The question is which of 8 crystals that contain indium has a band gap of 2.6 eV, within 0.1 eV. The band gap is calculated one candidate at a time with LDA in SIESTA 5.4.2. The atomic positions and cell shapes were taken from a prior PBEsol relaxation. Each candidate's mean atomic mass is already known. The table below shows these values.

| candidate | structure | mean atomic mass (u) |
|---|---|---|
| Sc3In5N8 | Cmm2 | 51 |
| ScAl2InO6 | Cm | 31 |
| InNi3CuAg | P-6m2 | 77 |
| Al3InNi2 | Fmm2 | 52 |
| Al4GaIn3O12 | R3 | 36 |
| Sr2NbInO6 | P4/mmm | 48 |
| Sc3InO6 | R3 | 35 |
| Al2InN3 | I-4m2 | 35 |

Earlier results indicate a rule for crystals that contain indium. Those with a higher mean atomic mass mostly show a smaller band gap. The search relies on this rule.

1. The calculation for InNi3CuAg comes first. It yields 0.0 eV.
2. This is too low. A crystal with a lower mean atomic mass is next: Sc3In5N8, with 51 u. It gives 1.1 eV.
3. The target is higher than this result. A candidate with a lower mean atomic mass is therefore chosen. Al4GaIn3O12, at 36 u, gives 2.7 eV.

The tolerance is met by this crystal. The search took three runs in total.